This search looks for a c-axis product of resistivity and mean free path of 71.2 ×10⁻¹⁶ Ω m², within 2.0 ×10⁻¹⁶ Ω m², among 16 crystals of two elements, calculating one candidate at a time with PBEsol in VASP 6.6.1. The volume per atom of every candidate is known from earlier calculations:

| candidate | structure | volume per atom (Å³) |
|---|---|---|
| KPb | P4/mmm | 33.7 |
| LiTi2 | I4/mmm | 17.7 |
| TaPt | P4/nmm | 16.4 |
| CaSi2 | CdI2 type | 20.9 |
| Zr3In | I4/mmm | 21.7 |
| FeNi3 | P4/mmm | 10.6 |
| MgSb2 | I4/mcm | 24.7 |
| NiCu | WC type | 10.8 |
| AgAu3 | I4/mmm | 16.9 |
| VB2 | P6/mmm | 7.7 |
| Ta2Nb3 | R-3m | 17.5 |
| PtRu | P4/nmm | 14.2 |
| HfRu | CsCl type | 16.4 |
| InAg | WC type | 19.9 |
| LaZn5 | P6/mmm | 17.4 |
| RhRu5 | P-6m2 | 13.3 |

The choice draws on earlier results for crystals of two elements: there, a larger volume per atom usually comes with a larger c-axis product of resistivity and mean free path.

The search starts with RhRu5, which gives 5.3 ×10⁻¹⁶ Ω m². Below the target. Next is MgSb2, whose volume per atom is larger at 24.7 Å³, giving 9.4 ×10⁻¹⁶ Ω m². Since the result lies below the target, KPb comes next, with a larger volume per atom of 33.7 Å³. Its value is 70.6 ×10⁻¹⁶ Ω m². This crystal is the one sought, and the search ends.